# Search over volume per atom for the pressure of InP (CsCl type)

For InP (CsCl type), the volume per atom is sought at which the pressure equals 6.2 GPa to within 0.7 GPa. The runs are done with PBE in the unnamed code. The available settings are limited to 18.88, 19.266, 19.886, 20.519 and 24.982 Å³.

A first calculation at 19.266 Å³ yields 4.7 GPa. It is known that a smaller volume means a higher pressure. The value so far being too low, 18.88 Å³ was chosen next and gave 6.4 GPa. This lies within the tolerance of the target, so the search ends. Interpolating between the runs places exactly 6.2 GPa at about 18.925 Å³.